At which biaxial strain in the (001) plane does the volume per atom of NbAlRu6 (P4/mmm) reach 14.13 Å³, within 0.01 Å³? Calculations with PBEsol in Quantum ESPRESSO answer this. Calculations are available only at 0, +1.2, +2.4 and +3.6 %.

Starting at +1.2 %, the value is 14.03 Å³. +3.6 % comes next and gives 14.19 Å³. It was chosen because the value so far is too low and stretching a crystal usually gives it more volume. By a straight line through the last two points the target lies at about +2.7 %. The run at +2.4 %, nearest to it, gives 14.13 Å³. The target is reached at +2.4 %, where the value is 14.13 Å³.